Selection among crystals of space group Pmmm of a crystal with a prescribed maximum atomic spin moment

A maximum atomic spin moment of 1.789 μB, within 0.090 μB, is to be found among 15 crystals of space group Pmmm. Calculations with PBEsol in the unnamed plane-wave code are carried out for one candidate at a time. From earlier calculations, the mean nearest-neighbour distance is known for each of the candidates. The table below gives these values.

\begin{tabular}{lr}
\hline
candidate & mean nearest-neighbour distance (Å) \\
\hline
FeCoNiPt & 2.544 \\
NbMnB4 & 1.921 \\
MnAlNiIr & 2.544 \\
Fe3Ni8Au & 2.463 \\
MnFe3Pd2Pt2 & 2.609 \\
Fe2Ni4PdIr & 2.488 \\
Sr2MnAlO5F & 2.034 \\
Co3Pd3Mo2 & 2.572 \\
MnAlNiAu & 2.657 \\
MnCrB4 & 1.887 \\
Sr2MnInO5F & 2.077 \\
HfTiV2O8 & 1.936 \\
MnNi2Pd & 2.502 \\
MnMoB4 & 1.914 \\
Sr2MnGaO5F & 2.046 \\
\hline
\end{tabular}

In earlier results for crystals of space group Pmmm, the maximum atomic spin moment mostly rises with the mean nearest-neighbour distance, a larger mean nearest-neighbour distance going with a larger maximum atomic spin moment. This trend guides the selection.

The first candidate is FeCoNiPt, for which a maximum atomic spin moment of 2.866 μB is obtained. To lower the result, a crystal with a smaller mean nearest-neighbour distance is required, and Sr2MnInO5F, with 2.077 Å, is selected. It gives 2.353 μB. A crystal with a smaller mean nearest-neighbour distance is needed because the last value is too high. The choice falls on MnMoB4 (mean nearest-neighbour distance 1.914 Å), which gives 2.055 μB. The value is too high. The next candidate is therefore MnCrB4, whose mean nearest-neighbour distance is smaller, at 1.887 Å, and for which 1.762 μB is obtained. The target of 1.789 μB is met within the tolerance, and the search among the crystals ends here.